Reaching a target density in H4SeCN2 (P-42_1m) by adjusting the biaxial strain in the (001) plane

This section asks what biaxial strain in the (001) plane brings the density of H4SeCN2 (P-42_1m) to 1.79 g/cm³. A tolerance of 0.01 g/cm³ applies, and the calculations use rVV10 in the unnamed plane-wave code. No settings other than 0, +1, +2 and +3 % can be run.

At 0 %, the first calculation gives 1.87 g/cm³.

Because stretching a crystal usually lowers its density, the search can respond to a value that is too high in a definite way. It continues with +2 %. That run gives 1.79 g/cm³. With 1.79 g/cm³ at +2 %, the target is met. The search ended after two runs.